Matching a wanted maximum zone-centre phonon frequency without LO shift within a set of crystals of space group C2/m

The aim is to find, among 9 crystals of space group C2/m, a crystal whose maximum zone-centre phonon frequency without LO shift is 358.5 cm⁻¹ to within 10.0 cm⁻¹. Candidates are calculated one after another using MACE-MPA-0 in MACE 0.3.16. Earlier calculations provide the mean nearest-neighbour distance for every candidate, as given in the following table.

```
candidate	mean nearest-neighbour distance (Å)
WSiGe	2.6274
BaCa3O4	2.4086
LiGaSiO4	1.7485
Bi4SbIO4	2.5068
ScInO3	2.0758
TlBiSeO	2.6702
Mg4SiGeO8	1.8858
AlRuBi2O6	1.9883
Sr2ZrRuO6	2.1326
```

In earlier results for crystals of space group C2/m, the mean nearest-neighbour distance and the maximum zone-centre phonon frequency without LO shift mostly move in opposite directions, so that a larger mean nearest-neighbour distance tends to accompany a lower maximum zone-centre phonon frequency without LO shift. This informs the choice of candidate. The search starts with Mg4SiGeO8, and the result is 678.9 cm⁻¹. The last value being too high, Bi4SbIO4 follows, with a larger mean nearest-neighbour distance of 2.5068 Å. It returns 434.7 cm⁻¹. The value lies above the target. Moving to a larger mean nearest-neighbour distance, the next choice is WSiGe (mean nearest-neighbour distance: 2.6274 Å), with the result 366.2 cm⁻¹. This crystal therefore meets the requirement, and the search concludes after three runs.